Let's find which pressure brings the lattice parameter a of FeCl3 (ReO3 type) to 4.529 Å, within 0.009 Å. The calculations use PBEsol in VASP. We can only run the calculation at a fixed set of settings, namely 0, 2, 4, 6 and 8 GPa.

The first run, at 8 GPa, gives 4.489 Å. The value so far is too low. We know that pressure usually shortens the lattice parameters, so the next setting should lie on the side that corrects this. That points to 4 GPa, which gives 4.568 Å. A straight line through the last two results hits the target at roughly 6.0 GPa. The nearest setting to that is 6 GPa, which gives 4.526 Å. This is close enough to the target of 4.529 Å, and we can stop.